# Crystals of space group C2/m screened for a given minimum direct gap

Sought is a crystal among 13 crystals of space group C2/m whose minimum direct gap is 4.55 eV (within 0.10 eV). Candidates are calculated one after the other with WC, using SIESTA. Prior to these calculations, the structures were relaxed with PBE.

For each candidate, the mean atomic mass is known beforehand. These values are listed here.

| candidate | mean atomic mass (u) |
|---|---|
| Ba2LaNbS6 | 70 |
| ZrHfTi2O8 | 41 |
| Al2O3 | 20 |
| ZnSnO3 | 46 |
| HfTi3O8 | 38 |
| LiNbO3 | 30 |
| AlInCu2O4 | 42 |
| Mg2As2O7 | 28 |
| AlIn3N4 | 53 |
| ZrHfSn2O8 | 53 |
| ZrHfGe2O8 | 45 |
| YScSi2O7 | 27 |
| Lu2O3 | 80 |

Previous calculations on crystals of space group C2/m mostly show a smaller minimum direct gap for those with a higher mean atomic mass. The search was guided accordingly. The search is started with Mg2As2O7. Its minimum direct gap is found to be 2.87 eV. Since the value is too low, a lower mean atomic mass is looked for. Al2O3 (20 u) is chosen and gives 4.57 eV. The target of 4.55 eV is met within the tolerance, so this crystal is the one that was looked for.